This workflow searches 15 films that contain aluminium for one whose ionisation energy equals 5.479 eV to within 0.100 eV, calculating candidates one after another with HSE06@PBE in GPAW 26.7.0. Before these calculations, the crystal structures had been relaxed with a different method, r2SCAN.

Earlier calculations already provide the band gap for every candidate, and these values are collected in the following table.

| candidate | crystal structure | film | band gap (eV) |
|---|---|---|---|
| AlGa3As2P2(010) | Cm | 5.9 Å | 1.03 |
| AlInSbP(11-20) | P3m1 | 8.5 Å | 1.85 |
| Al2B3As5(100) | C2 | 12.4 Å | 1.42 |
| AlInAs2(100) | Pmn2_1 | 4.2 Å | 2.35 |
| Al2AsP(110) | Pmn2_1 | 13.6 Å | 2.33 |
| AlGa3P2N2(010) | Cm | 8.8 Å | 2.30 |
| GaAlAs2(11-20) | P3m1 | 12.0 Å | 1.83 |
| AlN(001) | – | 8 Å, Al at the surface | 4.43 |
| Al2Ge2O7(001) | C2/c | 9.1 Å | 5.40 |
| Al3As2P(100) | I-4m2 | 4.0 Å | 2.80 |
| AlGaO3(010) | Cc | 5.6 Å | 4.93 |
| Li3Al2GaO6(010) | C2/m | 4.3 Å | 4.10 |
| TaAlO4(001) | P2/c | 9.8 Å | 4.88 |
| KAlMo2O8(10-10) | P-3m1 | 4.9 Å | 2.01 |
| Al2InSb3(010) | Imm2 | 20.2 Å | 1.16 |

Since, among films that contain aluminium, the ionisation energy has mostly been higher where the band gap is larger, the workflow takes this into account when choosing the next candidate.

The search starts with Al2InSb3(010), and the calculation gives 4.990 eV. This is too low, so the next candidate should have a larger band gap. The choice is GaAlAs2(11-20), whose band gap is 1.83 eV, and it gives 5.565 eV. Since the result lies within the tolerance around the target of 5.479 eV, this crystal is the one sought, and the search is complete.